For Mg2Zn3CdO6 (P3m1), we vary the biaxial strain in the (11-20) plane until the mean nearest-neighbour distance matches 2.1375 Å within 0.0010 Å. All runs use PBEsol+D3 in SIESTA. The available settings are limited to -1, 0, +1 and +2 %.

The search begins at 0 %, which gives 2.1313 Å.

So far the result is too low. From physics, stretching a crystal usually moves its atoms apart. This points to +1 %, and the run gives 2.1348 Å.

A linear estimate from the last two runs places the target near +1.8 %. We run the closest available setting, +2 %, and obtain 2.1375 Å.

This value is within the tolerance, which ends the search.